### Screening films with (111) faces for a chosen work function

Goal: among 12 films with (111) faces, find one whose work function is 4.643 eV within 0.070 eV. Calculations use r2SCAN in VASP, one crystal at a time. Here is the mean nearest-neighbour distance of each candidate, taken from earlier calculations.

| candidate | crystal structure | film | mean nearest-neighbour distance (Å) |
|---|---|---|---|
| InAg3(111) | Cu3Au type | 4.8 Å | 2.9585 |
| YIn3(111) | Cu3Au type | 10.5 Å | 3.2001 |
| Th3Na(111) | Cu3Au type | 11.4 Å | 3.4161 |
| CdPt3(111) | Cu3Au type | 4.6 Å | 2.7522 |
| Al(111) | fcc | 11.7 Å | 2.8210 |
| Ba(111) | fcc | 14.3 Å | 4.4671 |
| YSn3(111) | Cu3Au type | 10.7 Å | 3.1490 |
| Pd(111) | fcc | 4.5 Å | 2.7676 |
| Ni2Si(111) | antifluorite | 15.2 Å | 2.2588 |
| HgPt3(111) | Cu3Au type | 9.3 Å | 2.7906 |
| Ru2P(111) | antifluorite | 15.8 Å | 2.3748 |
| CoSi2(111) | fluorite | 12.3 Å | 2.2808 |

We use a trend from earlier results for films with (111) faces: where the mean nearest-neighbour distance is larger, the work function is mostly smaller. The first candidate is Al(111). Its work function comes out as 4.159 eV. That falls short. A smaller mean nearest-neighbour distance should help, so we take Ru2P(111) with 2.3748 Å. It yields 4.691 eV. That matches 4.643 eV. The search ends after two runs.